**Which of the crystals that contain sulfur comes closest to a target minimum direct gap**

Here the task is to pick, out of 11 crystals that contain sulfur, one whose minimum direct gap is 0.6 eV, within 0.1 eV. Each candidate is run separately with PBE in SIESTA 5.4.2. All calculations start from structures already relaxed with r2SCAN.

The table lists the known mean atomic mass for each candidate.

| candidate | structure | mean atomic mass (u) |
|---|---|---|
| AlGaS3 | Cc | 38.6 |
| BaTeS2 | P-42_1m | 82.3 |
| AgHgAsS3 | Cc | 79.9 |
| Ge8Te3Se2S3 | C2/m | 76.1 |
| InAgS2 | I-42d | 71.7 |
| Mg3Zn3SeS5 | P3m1 | 42.4 |
| AlAgS2 | I-42d | 49.7 |
| AgSbS2 | C2/c | 73.4 |
| Pb2TeS | Pmm2 | 143.5 |
| InCuSeS | Cc | 72.3 |
| BaFe2S4 | I4/m | 53.9 |

For crystals that contain sulfur, earlier results suggest that a higher mean atomic mass usually comes with a smaller minimum direct gap, so the choice follows that trend.

The first candidate is BaFe2S4, and its minimum direct gap comes out as 0.9 eV.

Since the result is above the target, I picked InCuSeS, with a higher mean atomic mass of 72.3 u, and got 0.1 eV.

From a linear estimate, the target should be near a mean atomic mass of 60.8 u. Among the remaining crystals, InAgS2 (71.7 u) is closest and gives 0.6 eV.

With that, the search is over, since this crystal meets the target within tolerance.